The aim was to find the biaxial strain in the (001) plane for which the density of Cd4TeSe2S (Pm) equals 5.541 g/cm³ to within 0.010 g/cm³. To this end, Stillinger-Weber calculations were run with LAMMPS. Only the settings -2, -1, 0, +1 and +2 % can be used for the runs.

The starting point was 0 %, for which 5.608 g/cm³ was found.
So far the result is too high. It is known that stretching a crystal usually lowers its density. Accordingly, +1 % is chosen as the next setting, and 5.535 g/cm³ is obtained.
The tolerance is met, and the search is concluded with two runs in total.